For MnH4Br2O2 (C2/m), we look for the strain along [010] under uniaxial stress at which the volume per atom comes to 14.738 Å³, within 0.010 Å³. Each run is a calculation with r2SCAN in VASP. Calculations are available only at the following settings: 0, +1, +2 and +3 %.

At 0 %, the first calculation gives 14.709 Å³. The value so far is too low. Since stretching a crystal usually gives it more volume, the next setting should lie on the side this indicates, so we try +1 %. It gives 14.782 Å³. The target of 14.738 Å³ lies between the results for 0 % and +1 %, which are neighbouring settings, but neither result is within the tolerance. The closer of the two is 0 %, at 14.709 Å³. A straight line between the two results reaches the target at about +0.4 %.